Among 11 bismuth-doped crystals that contain sulfur, one with a maximum gap near the Fermi level of 1.109 eV (tolerance 0.030 eV) is sought. Candidates are calculated one after the other with r2SCAN+rVV10 in VASP. The following table lists the distance to the site's neighbours of each candidate, taken from earlier calculations.

| candidate | crystal structure | defect | mean distance to neighbours (Å) |
|---|---|---|---|
| GeSnTeS | R3m | Bi-doped, cell of 28 atoms | 3.03 |
| TiSn2S6 | C2/m | Bi-doped, cell of 27 atoms | 2.69 |
| Ge3SnSe3S | Pm | Bi-doped, cell of 32 atoms | 2.78 |
| HfTiS4 | P-3m1 | Bi-doped, cell of 24 atoms | 2.97 |
| Hf2TiS6 | C2/m | Bi-doped, cell of 36 atoms | 2.74 |
| HfSnS4 | P-3m1 | Bi-doped, cell of 24 atoms | 2.68 |
| Al4TeSe2S | P3m1 | Bi-doped, cell of 32 atoms | 2.68 |
| GeSb2Te3S | R3m | Bi-doped, cell of 28 atoms | 2.99 |
| W2Te2SeS | P3m1 | Bi-doped, cell of 24 atoms | 2.87 |
| Ga2SeS | P-6m2 | Bi-doped, cell of 32 atoms | 2.67 |
| PtS2 | CdI2 type | Bi-doped, cell of 27 atoms | 2.68 |

Earlier results for bismuth-doped crystals that contain sulfur show that those with a larger distance to the site's neighbours mostly have a smaller maximum gap near the Fermi level. This guides the choice of the next candidate.

We start with Bi-doped TiSn2S6, which gives 0.537 eV. The result lies below the target. We therefore move to a smaller distance to the site's neighbours and calculate Bi-doped Ga2SeS (2.67 Å), which yields 1.378 eV. That is above the target, so we choose Bi-doped HfSnS4, whose distance to the site's neighbours of 2.68 Å is larger. It gives 1.112 eV. This crystal is the one sought, and the search ends with three runs in total.